### Films that contain lead: screening for a target electron affinity

Which of 8 films that contain lead has an electron affinity of 3.1 eV, within 0.1 eV? We calculate the electron affinity one candidate at a time with TPSS in VASP 6.6.1. We relax the crystal structures with PBEsol before these calculations.

The table shows the band gap of every candidate, taken from earlier calculations.

| candidate | crystal structure | film | band gap (eV) |
|---|---|---|---|
| BaSn2PbS4(010) | – | 12 Å, Pb at the surface | 1.88 |
| SnPbSeS(11-20) | R3m | 8.4 Å | 1.01 |
| PbS(001) | rock salt | 17.7 Å | 1.01 |
| Pb3SeS2(10-10) | P-3m1 | 7.3 Å | 1.07 |
| Pb2SeS(110) | P4/mmm | 12.0 Å | 1.04 |
| CaPbTe2(11-20) | R-3m | 9.0 Å | 1.54 |
| BaSnPbO4(001) | – | 13 Å, Pb at the surface | 2.43 |
| PbTe(001) | rock salt | 16.1 Å | 0.89 |

For films that contain lead, earlier results show that the electron affinity mostly falls as the band gap rises, with a larger band gap giving a smaller electron affinity. This steers the search.

We start with PbS(001), which gives 3.3 eV.

The last value lies above the target, so the next candidate needs a larger band gap. We choose Pb3SeS2(10-10) (1.07 eV), which gives 4.0 eV.

This time the rule of thumb fails: Pb3SeS2(10-10) moves the result away from the target. We keep in mind that band gap is not all that counts and go on. We are above the target and move to a larger band gap: BaSnPbO4(001), at 2.43 eV, yields 2.7 eV.

A linear estimate from the last two results suggests a band gap of roughly 2.01 eV. The closest remaining candidate is BaSn2PbS4(010), with 1.88 eV, whose calculation yielded 3.0 eV.

This crystal meets the criterion, and the search closes.